Volume per atom of BaNiSnTe4 (I-4) and the biaxial strain in the (001) plane required for a given value

Which biaxial strain in the (001) plane gives BaNiSnTe4 (I-4) a volume per atom of 31.9 Å³, to a tolerance of 0.1 Å³? Runs with PBE in VASP 6.6.1 settle the question. Runs can be performed only at -0.75, 0, +0.75 and +1.5 %.

Starting at +0.75 %, one obtains 32.5 Å³. Given that stretching a crystal usually gives it more volume, a value that is too high points towards 0 %. The run at that setting gives 32.2 Å³.

The straight line through the two most recent results meets the target at about -0.75 %. The nearest possible setting is -0.75 %, and it gives 31.9 Å³. This falls within the tolerance of the target, so the search ends.